**TaVMoO8 (Cm): finding the right strain along [001] under uniaxial stress for a target minimum direct gap**

So for TaVMoO8 (Cm), we're looking for the strain along [001] under uniaxial stress where the minimum direct gap comes out at 2.868 eV, within 0.004 eV. The runs are HSE06, done in the unnamed code. The geometries here were relaxed with r2SCAN first. These calculations used them as they were. Runs are possible at -2, -1, 0, +1 and +2 %. That's the full list.

First run: 0 %. Result: 2.792 eV. That's too low. One run doesn't tell us which way to go. So we try +2 % next. It gives 2.779 eV. Oops, further off than before. We go the other way, to -1 %. It gives 2.817 eV. Still short of the target. We go further, to -2 %. There it's 2.866 eV. This one is within the tolerance. So we are finished. It took four runs.

Here are all the runs, in the order we made them.

| strain (%) | minimum direct gap (eV) |
|---|---|
| 0 | 2.792 |
| 2 | 2.779 |
| -1 | 2.817 |
| -2 | 2.866 |